### Picking one of the crystals of space group I4_1/amd by its band gap

Which of 12 crystals of space group I4_1/amd has a band gap of 0.612 eV, within 0.100 eV? To find out, I calculated the band gap for one candidate at a time. I used WC in SIESTA. Earlier calculations provide the formation energy of all candidates. These values are listed below.

```
candidate  formation energy (eV/atom)
LiAg                          -0.2087
HfCdN2                        -1.0571
TaO2                          -2.8094
BaLi2O2                       -2.0895
NbBO4                         -2.7472
ZrO2                          -3.6185
TiAl2                         -0.4420
LiIn2Ge2                       0.0345
ScVO4                         -3.1280
TiO2                          -3.3006
BaAg2O2                       -1.2395
NbO2                          -2.7408
```

The choice of candidate follows earlier results. For crystals of space group I4_1/amd, the band gap mostly falls as the formation energy rises.

For the first run, I chose ZrO2. Its calculated band gap is 3.811 eV. The value lies above the target. A crystal with a higher formation energy is therefore next. This is TiAl2, at -0.4420 eV/atom. The result is 0.000 eV. Following a linear estimate, the target should lie at a formation energy of about -0.9521 eV/atom. No remaining crystal is closer to this than HfCdN2, at -1.0571 eV/atom. Its result is 0.665 eV. The target of 0.612 eV is met within the tolerance. The search over crystals took three runs.